Runs with HSE06+BSE in VASP 6.6.1 were made to find the strain along [0001] under uniaxial stress at which S (P3_221) had an energy of the first bright exciton of 2.978 eV, within 0.010 eV. All structures used here had been relaxed beforehand with HSE06+D3. Only the settings -0.75, 0, +0.75 and +1.5 % were available for the runs.

At 0 %, the first run gave 3.001 eV.

The value was above the target. Since one run gave no direction, a second run followed at −0.75 %, giving 3.015 eV.

A linear estimate from the last two runs put the target at about +1.23 %, so the next run was made at the nearest available setting, +1.5 %. It gave 2.898 eV.

The runs at 0 % and +1.5 % enclosed the target. A run at +0.75 %, between them, gave 2.949 eV.

No available setting met the tolerance. Settings 0 % and +0.75 % were neighbours whose results bracketed the target of 2.978 eV, yet both fell outside the tolerance. The closest result, 3.001 eV, came from 0 %. Linear interpolation between them placed the target at about +0.33 %.